# Finding the biaxial strain in the (0001) plane at which GaN (wurtzite) reaches a target strain normal to the plane

To find the biaxial strain in the (0001) plane that gives GaN (wurtzite) a strain normal to the plane of −0.7 % (within 0.1 %), I ran a series of r2SCAN+D3(BJ)-ATM calculations in the unnamed code. Runs can be set up at -1.5, -0.75, +0.75 and +1.5 %, but not at any setting other than these.

Starting at +0.75 %, the calculation gives −0.4 %. The value so far is too high. Since a crystal that is stretched in a plane usually gets thinner across it, the next setting to try is +1.5 %, which gives −0.7 %. That counts as a match for the target, and the search is finished after two runs.